Search for the share of Cl replaced by I that brings the Debye temperature of KCl (rock salt) to 192 K, within 5 K. The values are calculated with PBEsol in Quantum ESPRESSO. Only the following settings are available: 0, 25, 75 and 100 %.

At 100 %, the first run gives 132 K. A value that is too low at an end setting leaves one direction open. The search takes that direction. 25 % gives 194 K. That meets the tolerance, and the search stops after two runs. For exactly 192 K, interpolation gives about 27.4 %.